## Picking one of the elemental crystals by its longitudinal speed of sound

Which of 9 elemental crystals reaches a longitudinal speed of sound of 16.309 km/s, within 0.500 km/s? We compute candidates one by one using MACE-MPA-0 in MACE. The table lists the volume per atom of every candidate, taken from earlier calculations.

```json
[
  {"candidate": "Al (P6_3/mmc)", "volume per atom (Å³)": 16.46},
  {"candidate": "Os (hcp)", "volume per atom (Å³)": 14.24},
  {"candidate": "C (diamond)", "volume per atom (Å³)": 5.72},
  {"candidate": "C (Ia-3)", "volume per atom (Å³)": 5.49},
  {"candidate": "C (P4_32_12)", "volume per atom (Å³)": 5.48},
  {"candidate": "Ni (fcc)", "volume per atom (Å³)": 10.92},
  {"candidate": "Ge (diamond)", "volume per atom (Å³)": 23.38},
  {"candidate": "Ag (fcc)", "volume per atom (Å³)": 18.02},
  {"candidate": "Ru (hcp)", "volume per atom (Å³)": 13.86}
]
```

Within elemental crystals, earlier results show that a larger volume per atom mostly means a lower longitudinal speed of sound. The search relies on this rule for these crystals only.

Ru goes first, with a longitudinal speed of sound of 7.284 km/s. That is too low, so we move to a crystal with a smaller volume per atom: C (P4_32_12), at 5.48 Å³. It gives 16.878 km/s. From the last two results, a straight line places the target at a volume per atom of about 5.98 Å³. C (diamond), with 5.72 Å³, lies closest and yields 16.018 km/s. That matches 16.309 km/s, and the search ends with this crystal after three runs.